# Selection from crystals that contain lithium by effective electron mass

The task is to find, among 12 crystals that contain lithium, a crystal with an effective electron mass of 1.25 mₑ, within 0.03 mₑ. Candidates are calculated one at a time with PW91 in GPAW. Prior to these calculations, the structures were relaxed with PBE.

The table lists the minimum direct gap of the candidates, as obtained in earlier calculations.

| candidate | structure | minimum direct gap (eV) |
|---|---|---|
| Li2CdSiTe4 | I-4 | 1.728 |
| Li2TaPO6 | R3 | 3.911 |
| Li2TaCo3O8 | R-3m | 0.957 |
| Li3SbAs2O6 | C2/m | 0.674 |
| Li2TaAsO6 | R3 | 3.127 |
| Li2TaSbO6 | R3 | 3.371 |
| Li2Pt4BiAsO8 | P4mm | 0.904 |
| Li16Nb2N8O | R-3 | 3.558 |
| Li2ZnO2 | P2_1/c | 2.344 |
| Li16Sb2N8O | R-3 | 2.405 |
| LiHf2BiO6 | C2/m | 3.220 |
| Li16Ta2N8O | R-3 | 3.527 |

Among crystals that contain lithium, those with a larger minimum direct gap have mostly had a larger effective electron mass in earlier results, and the search uses this as a guide.

The calculation for Li2TaAsO6, chosen first, gives an effective electron mass of 0.72 mₑ. With the result too low, the search turns to a larger minimum direct gap. Li2TaPO6, with 3.911 eV, gives 1.23 mₑ. The result agrees with the target of 1.25 mₑ within the tolerance. The search ends with this crystal.